The question here is at which biaxial strain in the (001) plane the mean nearest-neighbour distance of ZrHfO4 (P-4m2) reaches 2.0755 Å, within 0.0020 Å. I answer it with calculations using r2SCAN in VASP. The setup allows runs at -1.2, 0, +1.2 and +2.4 %, with no settings in between or beyond these.

The run at 0 % comes out at 2.0648 Å. So far the result is too low. It is known that stretching a crystal usually moves its atoms apart. That points to +1.2 % as the next setting, and it gives 2.0766 Å. The result is within the tolerance, so no further runs are needed. The search took two runs in total. Interpolated between the runs, 2.0755 Å exactly corresponds to roughly +1.09 %.